The aim here is to find the biaxial strain in the (001) plane that gives Be2GeSnAs4 (I-4) a maximum zone-centre phonon frequency without LO shift of 536 cm⁻¹, within 2 cm⁻¹. I ran the calculations with PBEsol in the unnamed plane-wave code. Runs can be done at -1, 0, +1 and +2 % and at no other setting.

My first run was at 0 %. It gave 556 cm⁻¹. The result lies above the target, but one run says nothing about the direction, so I added a run at +1 %. That gave 545 cm⁻¹. Drawing a straight line through the last two results, I expected the target near +1.8 %. The closest setting I could use was +2 %, which gave 535 cm⁻¹. Since this lies within the tolerance, no further runs were needed. The search took three runs in total.